# Target in-plane stress for Co (hcp) and the biaxial strain in the (0001) plane that yields it

Search for Co (hcp): at what biaxial strain in the (0001) plane is the in-plane stress equal to 4.23 GPa, within 1.00 GPa? Each run is a PBEsol calculation in VASP 6.6.1. Runs are available only at -2, -1, +1 and +2 %.

First run: −2 %, giving −11.43 GPa. The value is too low, and more stretching needs more tensile stress. So +1 % comes next. It gives 4.88 GPa. This is within the tolerance. The search ends.